## Searching among crystals that contain magnesium for a chosen band gap

Which of 13 crystals that contain magnesium has a band gap of 2.501 eV, within 0.200 eV? To answer this, the band gap of one candidate after another is calculated with PBE+D4 in CP2K 2026.2. The mean atomic mass is already known for each candidate and is listed in the following table.

| candidate | structure | mean atomic mass (u) |
|---|---|---|
| Mg2PCl | P-6m2 | 28.8 |
| LiMg2Ag3 | P-3m1 | 63.2 |
| Mg2SeS | P-4m2 | 39.9 |
| Mg2AgAu | P4/mmm | 88.4 |
| MgTe | zinc blende | 76.0 |
| Mg5ZnO6 | Cmmm | 23.6 |
| MgSiN2 | R-3m | 20.1 |
| Mg4ZnCd3Te8 | R3m | 95.0 |
| MgF2 | rutile | 20.8 |
| MgAuBi | P4/nmm | 143.4 |
| MgCl2 | CdI2 type | 31.7 |
| CaMg2As2 | P-3m1 | 47.7 |
| LiMgBi | P4/nmm | 80.1 |

Earlier results for crystals that contain magnesium show that those with a higher mean atomic mass mostly have a smaller band gap. This trend guides the choice of the next candidate.

For LiMgBi, the first candidate, the result is 0.000 eV. The result lies below the target, so the next choice is Mg2SeS, with a lower mean atomic mass of 39.9 u. This gives 2.604 eV. This crystal meets the requirement, and the search is complete after two runs.